The thickness of a film with (10-10) faces required for a chosen minimum direct gap in InP (wurtzite)

Our task is to locate the thickness of a film with (10-10) faces that brings the minimum direct gap of InP (wurtzite) to 1.001 eV, within 0.050 eV, by means of PBEsol calculations in GPAW. The crystal structures used here had previously been relaxed with PBE. Only the settings 3.6, 7.3, 10.9 and 14.6 Å may be used for runs. Intermediate values are not accessible.

Starting at 7.3 Å, we obtain 1.233 eV. This is too high. With a single run the direction is not yet known, so a second run is made at 3.6 Å. It gives 1.909 eV.

The last step went in the wrong direction, so the next run is made on the other side, at 10.9 Å. It gives 0.997 eV. The result therefore meets the target within the tolerance. In total, three runs were needed.